The aim of this part is to find the biaxial strain in the (0001) plane at which the volume per atom of Ga5Sb3As2 (R3m) reaches 25.2 Å³, to within 0.1 Å³, using SevenNet-l3i5+D3(BJ) calculations in SevenNet 0.13.0. Only the settings -2, -1, 0, +1 and +2 % were available for the runs.

The search begins at -1 %, where the result is 25.5 Å³.

Physics gives a clear hint here: stretching a crystal usually gives it more volume. With the value too high, the next setting to try was -2 %, and it produced 25.2 Å³. This meets the target of 25.2 Å³ within the tolerance, which brought the search to an end.